This section seeks, among 13 crystals with the wurtzite structure, a crystal whose lattice parameter c equals 6.80 Å to within 0.07 Å, with each candidate calculated in turn using PET-OMAD-S+D3(BJ) as implemented in UPET. The table below lists the candidates together with their mean atomic mass, which is already known.

| candidate | mean atomic mass (u) |
|---|---|
| BeS | 21 |
| CdTe | 120 |
| AlN | 20 |
| AgBr | 94 |
| GaAs | 72 |
| InAs | 95 |
| GaN | 42 |
| ZnO | 41 |
| InP | 73 |
| AlAs | 51 |
| CdS | 72 |
| LiBr | 43 |
| LiCl | 21 |

Earlier results for crystals with the wurtzite structure show that those with a higher mean atomic mass mostly have a larger lattice parameter c, and this trend guides the choice of candidates.

Starting with AlAs, the calculation gives a lattice parameter c of 6.53 Å. Because the value is below the target, GaAs is tried next, since its mean atomic mass of 72 u is higher. It returns 6.52 Å. The result for GaAs moved away from the target, contrary to the rule of thumb, which shows that the mean atomic mass is not all that counts. The search nevertheless continues. With the value too low, the next choice is InP, which has a higher mean atomic mass of 73 u and gives 6.75 Å. This crystal is therefore the one that was sought, and the search ends here.